**Searching among films with (010) faces for a target surface energy**

The question in this section is which of 11 films with (010) faces has a surface energy of 0.72 J/m², to within 0.06 J/m². The surface energy was calculated one candidate at a time with SevenNet-l3i5+D3(BJ) in SevenNet. For each of the candidates, the mean nearest-neighbour distance is known from previous calculations. These values are given below.

```
candidate        crystal structure    film  mean nearest-neighbour distance (Å)
AlIn2AsP2(010)                  Cm   4.1 Å                               2.4103
SiGeN2O(010)                    Cm   9.0 Å                               1.6953
AlInCu2O4(010)                C2/m   4.5 Å                               1.8567
YTaO4(010)                    C2/c  16.6 Å                               1.9564
CdPdO3(010)                     Cc  14.2 Å                               1.9969
Mg4TeSe3(010)                   Cm   8.6 Å                               2.5473
ZnGeN2(010)                 Pna2_1  16.0 Å                               1.8863
Mg2ZnHgSe4(010)                 Cm   4.2 Å                               2.4751
Ba2LaNbO6(010)                C2/m  12.3 Å                               2.1783
AlGa3As2P2(010)                 Cm   3.9 Å                               2.3407
ZrO2(010)                   Pca2_1  10.1 Å                               2.0846
```

Earlier results for films with (010) faces show that those with a larger mean nearest-neighbour distance mostly have a lower surface energy, and this was used to guide the choice of candidates. I began with Ba2LaNbO6(010), which gives 1.16 J/m². As this is too high, a crystal with a larger mean nearest-neighbour distance was needed, and AlGa3As2P2(010), at 2.3407 Å, gives 0.82 J/m². The last two results give a linear estimate of about 2.3885 Å for the mean nearest-neighbour distance. Among those left, AlIn2AsP2(010) comes nearest at 2.4103 Å, and its result is 0.74 J/m². As this falls within the tolerance, this crystal is the one sought, and no further crystals were examined.